## Searching over the biaxial strain in the (001) plane for a target volume per atom in GaCuSiO4 (Cc)

At what biaxial strain in the (001) plane does the volume per atom of GaCuSiO4 (Cc) reach 11.679 Å³, to within 0.050 Å³? We answer this with calculations using PBE in the unnamed plane-wave code. Calculations can only be run at the following settings: -1.5, 0, +1.5 and +3 %.

We start at +1.5 %, which gives 12.062 Å³. Our value is too high. It is known that stretching a crystal usually gives it more volume, so the search continues with 0 %. This gives 11.816 Å³. A linear estimate from the last two runs puts the target at about −0.8 %. The nearest setting we can use is −1.5 %, giving 11.574 Å³. Neither −1.5 % nor 0 % gives a result within the tolerance, even though the target of 11.679 Å³ lies between them and they are adjacent settings. The closest result is that of −1.5 %, namely 11.574 Å³, and a linear estimate places the target at about −0.8 %.

For reference, all of the runs are collected in the following table in the order they were made.

| strain (%) | volume per atom (Å³) |
|---|---|
| 1.5 | 12.062 |
| 0 | 11.816 |
| −1.5 | 11.574 |